We looked for the pressure that brings the lattice parameter c of AlGa3As2P2 (Cm) to 6.774 Å (tolerance 0.005 Å), calculating with SevenNet-0 in SevenNet. Only 0, 1, 2 and 3 GPa can be used as settings for the runs.

At 0 GPa the result is 6.868 Å. Pressure usually shortens the lattice parameters, as is well established. With the value too high, the search moves to 1 GPa and obtains 6.834 Å.

A straight line through the last two runs reaches the target at about 2.8 GPa. The nearest available setting is 3 GPa, which gives 6.772 Å. That meets the tolerance, and the search finishes after three runs.